**On the biaxial strain in the (0001) plane needed for a given maximum zone-centre phonon frequency without LO shift in MoP (NiAs type)**

Calculations with SevenNet-l3i5 in SevenNet 0.13.0 are used to find at which biaxial strain in the (0001) plane the maximum zone-centre phonon frequency without LO shift of MoP (NiAs type) comes to 390.3 cm⁻¹, within 2.0 cm⁻¹. Runs could be performed at 0, +1, +2 and +3 % and at no other settings.

At 0 %, the first run yields 404.0 cm⁻¹.

With the first run placed at the extreme end of the range and its result too high, the search could only move in one direction. +2 % was therefore tried next, giving 386.4 cm⁻¹.

Since the results at 0 % and +2 % bracket the target, +1 %, which lies between them, comes next and gives 394.8 cm⁻¹.

Although the results for +1 % and +2 % enclose the target of 390.3 cm⁻¹, neither lies within the tolerance, and no setting between them is available. The nearer one, +2 %, gives 386.4 cm⁻¹. Interpolating linearly suggests a setting of about +1.5 %.

For reference, the following table gathers every run described above in the sequence in which it was made.

```
strain (%)	max. phonon at Γ, no LO shift (cm⁻¹)
0	404.0
2	386.4
1	394.8
```